For GeSn3O8 (Cmmm), which strain along [001] under uniaxial stress brings the volume per atom to 11.12 Å³? We accept a result within 0.01 Å³. Calculations are done with rigid-ion Morse, using LAMMPS. The setting is limited to a fixed set. It can take -3, -2, -1 and 0 %, and nothing in between.

The first run is at 0 %. It gives 11.28 Å³. The current result is too high. We know that stretching a crystal usually gives it more volume. So we move to −2 %. The result there is 11.17 Å³. A straight line through the last two runs reaches the target at about −2.9 %. The nearest available setting is −3 %. It gives 11.12 Å³. The result lies within the tolerance, so the search is over.